Search among crystals that contain zirconium for a set volume per atom

The search covers 11 crystals that contain zirconium, and ends when a candidate with a volume per atom of 17.706 Å³, within 0.300 Å³, is found. Each MACE-MPA-0 calculation is done in MACE. The table below gives the known mean atomic mass of every candidate.

```
candidate   structure  mean atomic mass (u)
BaSrZrSnO6     P4/nmm                  53.1
Zr4Cu3Ir       P4/mmm                  93.5
ZrSi2SnO8        Pmmm                  32.8
ZrHf2SiO8       I-42m                  50.4
Sr2ZrTaO6      P4/mmm                  54.3
ZrRuSi2Ge2         C2                  65.6
ZrTaSiC           R3m                  78.1
Zr3Hf4Sn         Pmm2                 138.3
ZrTiSi2        Pmn2_1                  48.8
BaSrZrHfO6       P4mm                  59.1
ZrHf2N           Cmmm                 115.6
```

Earlier results for crystals that contain zirconium show that those with a higher mean atomic mass mostly have a larger volume per atom, which guides the choice of candidate.

1. The search starts with BaSrZrSnO6, which gives 14.696 Å³.
2. The result falls short of the target, so a crystal with a higher mean atomic mass is needed. ZrTaSiC, with 78.1 u, gives 15.025 Å³.
3. Since this lies below the target, the next candidate is Zr4Cu3Ir, with a higher mean atomic mass of 93.5 u. It gives 17.645 Å³.

With this result the crystal sought has been found, and the search ends.